I now ask what biaxial strain in the (100) plane brings the band gap of Sc2Ge2O7 (C2/m) to 4.431 eV, allowing a tolerance of 0.009 eV. To find out, I carried out a series of LDA calculations in Quantum ESPRESSO 7.5. The atomic positions and cell shapes are those obtained by an earlier relaxation with HSE06. The available data are limited to the settings -1.5, -0.75, 0, +0.75 and +1.5 %.

At 0 %, the starting point, the result is 4.390 eV. The result falls short of the target. To learn which way to proceed, I ran a second calculation at −0.75 %, with the result 4.437 eV. At −0.75 % the result, 4.437 eV, meets the target. The search is therefore complete after two runs.